# Which of the crystals of space group Pm has the wanted minimum direct gap

The aim was to find, among 9 crystals of space group Pm, one whose minimum direct gap is 0.292 eV to within 0.040 eV, calculating candidates one after another with optB88-vdW in CP2K 2026.2. Before the calculations, the structures were relaxed with a different method, PBE+D3(BJ). We already had the mean atomic mass of each candidate, listed here.

| candidate | mean atomic mass (u) |
|---|---|
| WMoSe2S2 | 83.64 |
| ZrHfSn2S8 | 63.63 |
| Sb8Te3Se9 | 103.38 |
| Bi3SbTe5Se | 146.57 |
| Ag2PH2Cl | 47.36 |
| Au2PH2Cl | 77.06 |
| MoTeSe | 100.84 |
| W3MoSe4S4 | 90.97 |
| MgSnO2 | 43.75 |

In earlier results for crystals of space group Pm, the minimum direct gap was mostly smaller where the mean atomic mass was higher. The search uses this as a guide. The first candidate is Ag2PH2Cl, whose minimum direct gap comes out as 0.966 eV. Since the result is too high, we chose W3MoSe4S4, whose mean atomic mass is higher at 90.97 u, and obtained 1.212 eV. With W3MoSe4S4 the value moved the wrong way, so the mean atomic mass is not the only factor at work, and we carried on with the remaining candidates. Since the result is too high, we chose Bi3SbTe5Se, whose mean atomic mass is higher at 146.57 u, and obtained 0.271 eV. The result falls within the tolerance, so this is the crystal the search was looking for.